Finding the pressure that gives Al2Ga (I4/mmm) the wanted volume per atom

For Al2Ga (I4/mmm), I look for the pressure that brings the volume per atom to 15.6 Å³, with a tolerance of 0.1 Å³. Each run is an MS2 calculation in GPAW 26.7.0. I can only run the calculation at the following settings: 0, 2.5, 5 and 7.5 GPa.

I start with a run at 0 GPa and obtain 16.6 Å³.

My result is too high at this point. Since pressure lowers the volume per atom, the next setting should be 5 GPa. It gives 15.6 Å³. This result lies within the tolerance of the target value, so no further run is needed.